Here we search among crystals. There are 9 platinum vacancies to choose from. We want a defect formation energy of 3.40 eV (within 0.09 eV). Each calculation uses CP2K 2026.2 with PBE and covers one candidate. Before we start, here is the outward shift of the neighbours of each candidate, taken from earlier calculations.

| candidate | crystal structure | defect | mean outward shift of neighbours (Å) |
|---|---|---|---|
| BaPtSb | P-6m2 | Pt vacancy, cell of 23 atoms | 0.022 |
| Pt2TeSe3 | – | Pt vacancy (next to 3 Se and 3 Te), sheet, cell of 23 atoms | 0.162 |
| YPtBi | half-Heusler | Pt vacancy, cell of 23 atoms | −0.054 |
| ZrPtSi | Pnma | Pt vacancy, cell of 23 atoms | −0.087 |
| SrPtAs | P6_3/mmc | Pt vacancy, cell of 23 atoms | 0.052 |
| PdPtS4 | – | Pt vacancy, sheet, cell of 35 atoms | −0.352 |
| PtS | P4_2/mmc | Pt vacancy, −1% biaxial strain in the (001) plane, cell of 31 atoms | −0.053 |
| PtTe2 | CdI2 type | Pt vacancy, cell of 26 atoms | 0.037 |
| K2PtC2 | P-3m1 | Pt vacancy, cell of 29 atoms | −0.001 |

For platinum vacancies, past results show a trend. When the outward shift of the neighbours is larger, the defect formation energy is mostly lower. We let this guide the search.

1. We begin with the Pt vacancy in SrPtAs. Its calculated defect formation energy is 1.05 eV.
2. With the result below the target, the search moved to the Pt vacancy in PdPtS4, whose outward shift of the neighbours is smaller at −0.352 Å, and obtained 4.57 eV.
3. Since the value exceeds the target, the next candidate should have a larger outward shift of the neighbours. This is the Pt vacancy in ZrPtSi, at −0.087 Å, which yields 3.10 eV.

So far, nothing fits. Our rule, applied to the results, narrows the outward shift of the neighbours to the range from −0.352 Å to −0.087 Å. We have no untried crystal in that range. The best we found was the Pt vacancy in ZrPtSi, at 3.10 eV.